Tuning the mean nearest-neighbour distance of Ca3H2I4 (I4/mmm) through the pressure

My goal was a mean nearest-neighbour distance of 2.6396 Å for Ca3H2I4 (I4/mmm), within 0.0060 Å, by adjusting the pressure. I did the calculations in VASP 6.6.1 at the r2SCAN+rVV10 level. The settings available to me are 0, 1.5, 3 and 6 GPa, and nothing in between.

At 3 GPa, the first result was 2.5869 Å. The value so far was too low. Since pressure usually brings the atoms closer together, I knew which side to go to, and the next run at 1.5 GPa gave 2.6136 Å.

A linear estimate from the two latest runs gives about 0.0 GPa. The nearest available setting is 0 GPa, and there the result was 2.6427 Å. That falls within the tolerance, so I did not need further runs. It took three runs in all.